## Searching films that contain phosphorus for a wanted ionisation energy

Among 8 films that contain phosphorus, we looked for one with an ionisation energy of 6.07 eV, within 0.03 eV. The ionisation energy was calculated with LDA in PySCF, candidate by candidate. A prior relaxation with PBE supplied the crystal structures.

Earlier calculations gave the band gap of each candidate. The table lists them.

| candidate | crystal structure | film | band gap (eV) |
|---|---|---|---|
| AlIn2As2P(010) | Cm | 6.3 Å | 0.6 |
| BP(110) | zinc blende | 8.0 Å | 0.5 |
| AlP(110) | zinc blende | 9.7 Å | 1.0 |
| Al2InP3(11-20) | P3m1 | 4.0 Å | 2.1 |
| Ga5As3P2(110) | – | 10 Å, P at the surface | 0.8 |
| InP(110) | zinc blende | 10.5 Å | 0.9 |
| InBP2(11-20) | P3m1 | 7.3 Å | 0.6 |
| Al5AsP4(11-20) | R3m | 3.9 Å | 2.2 |

Earlier results for films that contain phosphorus showed a pattern. Those with a larger band gap mostly had a higher ionisation energy. This guided the choice.

The first candidate was InBP2(11-20). Its ionisation energy came out as 5.07 eV.

The result was below the target. We chose Al2InP3(11-20), whose band gap was larger at 2.1 eV. It gave 6.06 eV.

That was within the tolerance, so this crystal was the one sought. No more crystals were tried.